Among 9 crystals of space group P-3m1, we look for one whose minimum direct gap is 2.582 eV, to within 0.050 eV. Each candidate is calculated separately with HSE06@PBE, using GPAW 26.7.0. All structures had first been relaxed with r2SCAN+D3(BJ), and the calculations were then done on those structures. For every candidate the mean atomic mass is known in advance, as listed below.

```
candidate  mean atomic mass (u)
Zr2HfS6                   61.48
HfSnS4                    70.91
Al2SeS                    41.25
MoSeS                     68.99
ZrSn2S6                   57.89
Hf2Se3S                  104.33
HfSn4Se10                 96.20
Ga2SeS                    62.62
In2SeS                    85.17
```

For crystals of space group P-3m1, earlier results suggest a simple trend: the mean atomic mass and the minimum direct gap tend to move in opposite directions, so a higher mean atomic mass mostly means a smaller minimum direct gap. We let this trend guide the search.

For Hf2Se3S, the first crystal we calculate, the minimum direct gap is 1.457 eV.

This is too low, so we turn to a crystal with a lower mean atomic mass: HfSnS4, whose mean atomic mass is 70.91 u. It gives 2.609 eV.

This is close enough to the target, so we have found the crystal in question.